At which thickness of a film with (001) faces does the mean nearest-neighbour distance of NbW2Si6 (C2/m) come to 2.5649 Å, within 0.0030 Å? I used PET-OMAD-S calculations in UPET 0.3.1 to find out. The answer has to come from runs at 4.5, 9, 13.5 and 18.1 Å, as I cannot run at any other setting.

A first calculation at 13.5 Å gives 2.5472 Å. This is below the target. To learn which way to go, I made a second run at 18.1 Å and obtained 2.5645 Å. I accepted this value, since it lies within the tolerance, and made no further runs.